Target for this search: a volume per atom of 11.9 Å³ for BP (zinc blende), within 0.5 Å³, set by choosing the share of B replaced by Al. The runs are done with PET-OMat-S in UPET. Runs are possible only at the following settings: 0, 25, 50, 75 and 100 %.

Starting at 25 %, the calculation gives 14.0 Å³.

Since the value is too high and a single run gives no direction, 0 % is tried next, with a result of 11.7 Å³. The search is complete after two runs, since the value meets the tolerance.